Goal: find the biaxial strain in its plane that brings the electron affinity of GeSe (single layer) to 3.362 eV within 0.010 eV, using r2SCAN+rVV10 calculations in VASP. Before these calculations, all structures had been relaxed with PBEsol. Only the following settings can be run: -1.5, 0, +1.5 and +3 %.

My first setting was +3 %, which gives 3.512 eV.

The first run was at the end of the setting range, and its value was too high. With only one direction left, I moved to +1.5 %, which gave 3.368 eV.

That is within tolerance, so I stopped there.